Calculations with PBEsol in the unnamed code are used to answer one question: at which share of Bi replaced by Sb does GaInBiAs (R3m) reach a density of 5.6 g/cm³, within 0.1 g/cm³? Runs can only be made at 0, 25, 50, 75 and 100 %.

The search begins at 0 %, and this run gives 6.5 g/cm³. The first setting tried was the outermost one available. The value it produced was too high. Only one direction is left open. The next run uses 50 % and returns 6.1 g/cm³. The direction was right and the step too short. A run further on, at 100 %, gives 5.6 g/cm³. This meets the target of 5.6 g/cm³ within the tolerance. The search took three runs.

Here are all the runs from this text, set out in order. The first row is the first run made.

| share replaced (%) | density (g/cm³) |
|---|---|
| 0 | 6.5 |
| 50 | 6.1 |
| 100 | 5.6 |